This section searches 12 crystals that contain arsenic for a band gap of 0.382 eV, with a tolerance of 0.060 eV. Each candidate is calculated in turn with RPBE using SIESTA. Structural relaxation preceded these calculations and was performed with PBE. Each candidate's mean atomic mass is known in advance and appears in the following table.

| candidate | mean atomic mass (u) |
|---|---|
| Fe2CuAuAs2 (P-4m2) | 87 |
| Al2Ga4As3P3 (P3m1) | 54 |
| Tl2Ag2AsCl (Pmn2_1) | 122 |
| Al2AsP (Pm) | 40 |
| Y4AsClO4 (C2/m) | 53 |
| Ga5AsP4 (R3m) | 55 |
| Al7As4P3 (C2) | 42 |
| Al5As4P (Imm2) | 47 |
| Al4Ga4As5PN2 (Cm) | 51 |
| Ga2In3As2P3 (Imm2) | 73 |
| Al2In4As3P3 (P3m1) | 69 |
| Al2Ga2As2PN (Cm) | 49 |

For crystals that contain arsenic, earlier results indicate that the mean atomic mass and the band gap mostly move in opposite directions: a higher mean atomic mass tends to accompany a smaller value of band gap. The choice of candidates follows this.

1. For Y4AsClO4, the first candidate, the calculation gives 0.530 eV.
2. To bring the value down, the next candidate is Ga5AsP4, with a higher mean atomic mass of 55 u. Its result is 1.386 eV.
3. The value for Ga5AsP4 departs from the expected trend and moves away from the target. This shows that the mean atomic mass is not the sole influence. The search continues. Because the result is too high, Fe2CuAuAs2 is calculated next. Its mean atomic mass of 87 u is higher, and it yields 0.000 eV.
4. A straight line through the last two results places the target at a mean atomic mass of about 78 u. Of the remaining candidates, Ga2In3As2P3 comes closest with 73 u, and it gives 0.387 eV.

The crystal therefore meets the requirement, and no further candidate is examined.